**Finding a suitable formation energy among crystals of space group C2**

The task is to find, among 11 crystals of space group C2, a crystal whose formation energy is -1.5524 eV/atom, to within 0.0500 eV/atom. Each candidate is calculated in turn with r2SCAN in VASP.

The table below lists the volume per atom of each candidate, taken from earlier calculations.

| candidate | volume per atom (Å³) |
|---|---|
| HfWSi2Ge2 | 15.663 |
| YSc4Al4GaN10 | 10.351 |
| Cd2CuAg3I8 | 37.088 |
| Si3Ge3N8 | 10.393 |
| Cd4P6ICl | 23.467 |
| Cd4Bi6ICl | 35.953 |
| AlGaCu2Te2Se2 | 24.502 |
| Ga5As2P3 | 21.178 |
| Hf3Si3N8 | 11.596 |
| Mg2Hg2GePb3As8 | 28.475 |
| In2Ag2Te3S | 31.398 |

Earlier results for crystals of space group C2 show that those with a larger volume per atom mostly have a higher formation energy, and this guides the choice of candidates.

Our first choice is Cd4Bi6ICl, and its formation energy turns out to be -0.2255 eV/atom.

This is above the target. A smaller volume per atom should help. YSc4Al4GaN10 has a volume per atom of 10.351 Å³, and its result is -1.5772 eV/atom.

That is close enough to -1.5524 eV/atom, and the search ends with this crystal.